### Finding the biaxial strain in the (0001) plane that gives Y2C (R-3m) a target phonon-limited resistivity at 300 K

Target: a phonon-limited resistivity at 300 K of 41.5 μΩ cm for Y2C (R-3m), within 0.6 μΩ cm. I vary the biaxial strain in the (0001) plane and calculate with PBEsol, using the unnamed code. I have no settings other than -3, -2, -1 and 0 % to work with.

I begin with 0 % and get 49.5 μΩ cm. Since the first run sat at an extreme setting and gave too high a value, only one direction is left to search. The next run used -1 %. It gave 45.3 μΩ cm. The last two points, joined by a straight line, put the target near -1.9 %. Closest available: -2 %. It gives 41.3 μΩ cm. This is close enough to 41.5 μΩ cm. The search ends after three runs.